Biaxial strain in the (001) plane and the density of SnC (zinc blende)

We seek the biaxial strain in the (001) plane at which SnC (zinc blende) has a density of 7.26 g/cm³, within 0.02 g/cm³. The answer comes from LDA calculations in CP2K 2026.2. The calculations can be done at -1.5, 0, +1.5 and +3 % only.

We start at 0 %. The result is 7.12 g/cm³. The current result is too low. Because stretching a crystal usually lowers its density, the search turned to -1.5 %, which gave 7.25 g/cm³. The result lies within the tolerance. No further runs are needed.